**Finding the strain along [100] under uniaxial stress at which Si2N2O (Cmc2_1) reaches a target effective hole mass**

Question: at which strain along [100] under uniaxial stress does the effective hole mass of Si2N2O (Cmc2_1) reach 2.03 mₑ, within 0.03 mₑ? Calculations with PBE in VASP 6.6.1 answer it. Runs are possible only at -1, 0, +1 and +2 %.

A run at +1 % opens the search with 2.15 mₑ. That is too high. One run does not show which way to go, so a second run follows at -1 %. It gives 2.55 mₑ.

A linear estimate places the target at about +1.6 %. Since +2 % is the nearest available setting, the next run uses it and gives 2.03 mₑ. With this result inside the tolerance, the search ends. It takes three runs in all.